Selection of a crystal from crystals of four elements by its minimum direct gap

Sought: a crystal among 9 crystals of four elements whose minimum direct gap is 0.828 eV, within 0.100 eV. The minimum direct gap is obtained with PBE in CP2K, for one candidate at a time.

The following table lists the candidates together with their formation energy, taken from earlier calculations.

```
candidate           formation energy (eV/atom)
ScAl5WO12 (P1)                          -2.827
AlIn2BN4 (I-42m)                        -0.255
Lu4PClO4 (C2/m)                         -2.874
SrAl2SnO6 (Imm2)                        -2.443
Sc2TiSiO7 (Cm)                          -3.212
BaCaZr2O6 (Amm2)                        -3.233
GeSnTeSe (P1)                           -0.246
ZrAl2PbO6 (P4/mmm)                      -2.494
Al7GaAs4P4 (Pmm2)                       -0.560
```

In the earlier results for crystals of four elements, the minimum direct gap was mostly smaller for crystals whose formation energy is higher. This trend guided the order in which candidates were examined. The calculation for the first candidate, ZrAl2PbO6, yields 2.640 eV. With the result too high, Al7GaAs4P4 is taken next, as its formation energy of -0.560 eV/atom is higher. It gives 1.373 eV. A crystal with a higher formation energy is required, as the last value is too high. GeSnTeSe, whose formation energy is -0.246 eV/atom, yields 0.217 eV. A straight line through the last two results puts the target at a formation energy of about -0.412 eV/atom. Of the remaining candidates, AlIn2BN4 comes closest with -0.255 eV/atom, and it gives 0.833 eV. The target of 0.828 eV is matched within the tolerance by this crystal, and the search was closed after four runs.